# InAs (zinc blende): finding the biaxial strain in the (001) plane that gives the wanted mean nearest-neighbour distance

We calculate the mean nearest-neighbour distance of InAs (zinc blende) with PBE in VASP 6.6.1 at several values of the biaxial strain in the (001) plane, and stop when it reaches 2.667 Å within 0.001 Å. At present the workflow accepts just the settings -2.4, -1.6, -0.8 and 0 %.

At 0 %, the first calculation yields 2.680 Å.
The last run leaves the value too high. It is known that stretching a crystal usually moves its atoms apart. Accordingly, the next run takes -1.6 %, giving 2.667 Å.
This falls within the tolerance, which completes the search in two runs.